Calculations with PET-MAD-S 1.6 in UPET 0.3.1, done one candidate at a time, were used to find which of 11 crystals that contain sulfur has a longitudinal speed of sound of 4.400 km/s, within 0.070 km/s.

The volume per atom of each candidate is known from earlier calculations:

```
candidate         volume per atom (Å³)
Sn4Te3SeS4 (R3m)                28.193
Mg5Te4S (I4/mmm)                24.822
Sn4Se3S5 (Cm)                   24.857
Li2MoGeS6 (R-3)                 17.614
SnAs2S4 (Pnma)                  23.920
In2CS (R-3m)                    16.809
Zn6Se5S (P3m1)                  22.236
Zn3TeSeS (P3m1)                 23.501
MgSnCS (R3m)                    20.535
MgHgS2 (R3m)                    24.388
Zr3PtS8 (R-3m)                  22.886
```

In crystals that contain sulfur, the volume per atom and longitudinal speed of sound have mostly moved in opposite directions in earlier results: a larger volume per atom, a lower longitudinal speed of sound. That is used to pick the next candidate. First candidate: Sn4Se3S5, with a longitudinal speed of sound of 4.017 km/s. Too low, so next a crystal with a smaller volume per atom: Zn3TeSeS (23.501 Å³), which gives 4.377 km/s. Zn3TeSeS is on target at 4.377 km/s. That took two runs.